Finding the biaxial strain in the (001) plane that sets the Drude plasma energy of TiCu (P4/nmm)

We wish to know the biaxial strain in the (001) plane at which the Drude plasma energy of TiCu (P4/nmm) comes to 4.15 eV, give or take 0.02 eV. Calculations with PBEsol, carried out in VASP, will settle the question. The calculations can be carried out only at the following settings: 0, +1, +2 and +3 %.

The first run, at +1 %, gives 4.35 eV. Too high so far. To learn which way the value moves, we add a run at +3 %, which yields 4.14 eV. That result is close enough to the target of 4.15 eV, and the search ends after two runs. If we interpolate between the calculated points, exactly 4.15 eV corresponds to about +2.90 %.